Aim: find the biaxial strain in the (001) plane at which Ga2BAs2P (Imm2) has a mean nearest-neighbour distance of 2.201 Å, within 0.001 Å. Calculations with r2SCAN in VASP. The calculations can be done at 0, +1, +2 and +3 % and at no other settings.

Initial setting 0 %. Result: 2.184 Å. Value too low at this point. Because stretching a crystal usually moves its atoms apart, the correction points toward +1 %. Run at +1 %: 2.193 Å. A linear estimate gives about +1.9 %. Run at +2 %, nearest possible: 2.201 Å. That meets the target 2.201 Å within tolerance. Search stopped after three runs.